**Search among films with (110) faces for a prescribed ionisation energy**

Target: an ionisation energy of 4.35 eV within 0.04 eV, among 8 films with (110) faces. Each candidate was calculated individually with RPBE+D3 using GPAW. Prior to these calculations, the crystal structures were relaxed with PBEsol. For each candidate, the band gap is available from earlier calculations and is given in the following table.

```
candidate     crystal structure                    film  band gap (eV)
AlSb(110)           zinc blende                   4.4 Å          1.415
Rb3I2Br(110)             P4/mmm                  12.1 Å          3.484
InP(110)                      –   8 Å, P at the surface          1.397
BaTe(110)             rock salt                  19.7 Å          1.347
In2SbP(110)                   –  8 Å, Sb at the surface          0.574
InAs(110)           zinc blende                   6.5 Å          0.449
MgO(110)              rock salt                   4.5 Å          1.406
SiO2(110)                 I-42d                   7.1 Å          4.202
```

Within films with (110) faces, earlier results link a larger band gap to a higher ionisation energy in most cases. The candidates were chosen on this basis. First, AlSb(110) was calculated. The result is 5.05 eV. This is above the target, so a crystal with a smaller band gap was chosen next: In2SbP(110), whose band gap is 0.574 eV. It gives 4.14 eV. The result is too low. The next candidate, BaTe(110), has a larger band gap (1.347 eV) and gives 3.85 eV. Contrary to the expected trend, the result for BaTe(110) is further from the target. The band gap is therefore not all that counts. Further candidates were calculated. To raise the result, a candidate with a larger band gap was selected: MgO(110), with 1.406 eV. It gives 4.34 eV. With this result within the tolerance, the search is complete. It required four runs.